### Solution: picking one of the crystals that contain gallium with a set minimum direct gap

From 8 crystals that contain gallium, find one with a minimum direct gap of 5.0 eV, to within 0.2 eV. Candidates are calculated singly with G0W0@r2SCAN in VASP. All structures come from an earlier relaxation with PBEsol, a different method. Already available for every candidate is its mean atomic mass:

```
candidate    structure  mean atomic mass (u)
Li3AlGa2O6       P-31m                 23.60
AlGa2Cu3O6        C2/m                 37.76
Na2GaH4ClO4     P4/nmm                 18.27
AlGa2Ag3O6        C2/m                 48.84
Ga2HgSe2          C2/m                 99.60
AlGa2Au3O6        C2/m                 71.11
AlGaAsP           Pmm2                 50.65
GaBN2             P3m1                 27.14
```

Since earlier results for crystals that contain gallium mostly pair a higher mean atomic mass with a smaller minimum direct gap, this trend directs the search. For Li3AlGa2O6, the first candidate, the calculation gives 7.3 eV. Too high. Next is AlGaAsP, chosen for its higher mean atomic mass of 50.65 u, and it gives 2.3 eV. From the last two results, a linear estimate points to a mean atomic mass of about 36.04 u. Of the remaining crystals, AlGa2Cu3O6, at 37.76 u, is nearest. It gives 2.7 eV. Too low. Next is GaBN2, chosen for its lower mean atomic mass of 27.14 u, and it gives 5.0 eV. That matches the target of 5.0 eV, and the search stops after four runs.